Question: which of 15 films that contain carbon has a work function of 4.478 eV, within 0.070 eV? We calculate the work function with PBEsol in VASP, one candidate at a time.

Earlier calculations give the mean nearest-neighbour distance for each candidate, as follows.

```
candidate,crystal structure,film,mean nearest-neighbour distance (Å)
Si2C3(001),–,"8 Å, Si at the surface",1.6455
Ta3CN2(010),Imm2,13.5 Å,2.0543
SiC7(11-20),P3m1,4.0 Å,1.4857
SiC2(11-20),P-3m1,8.7 Å,1.6061
NbVC(11-20),P3m1,4.5 Å,2.0064
HfTiC(010),Cmmm,3.8 Å,2.1387
W6C5(110),C2/m,8.7 Å,2.0236
Ag3CO3(010),–,"9 Å, C at the surface",1.7799
Ta2Nb2CN3(010),C2/m,6.0 Å,2.0662
Hf3C2N(001),I4/mmm,6.9 Å,2.2272
Nb3VC4(110),–,"13 Å, V at the surface",2.1168
Ti8CN3(100),Cmmm,7.0 Å,2.0253
HfTi2CN2(10-10),P-3m1,10.7 Å,2.0550
Nb2CN(010),Pmmn,4.4 Å,2.1407
ZrTa2C3(001),I4/mmm,20.3 Å,2.1997
```

Among films that contain carbon, a larger mean nearest-neighbour distance has mostly gone with a smaller work function in earlier results, so the search uses that. The first run, for SiC7(11-20), gives 5.211 eV. Too high, so we go to a larger mean nearest-neighbour distance: Ag3CO3(010) (1.7799 Å), which gives 4.461 eV. That settles it. This crystal is the one looked for.